The question was at which strain along [110] under uniaxial stress the transverse strain of InCuSe2 (I-42d) reached 0.27 %, within 0.05 %. We answered it with PBEsol calculations in the unnamed code. Runs were possible only at -1.6, -0.8, +0.8 and +1.6 %.

We started at -1.6 %. The result was 0.53 %. We had a value that was too high. The physics was clear: a crystal that is stretched in one direction usually shrinks across it. So -0.8 % came next. Its result was 0.27 %. That fell within the tolerance. No further run was needed.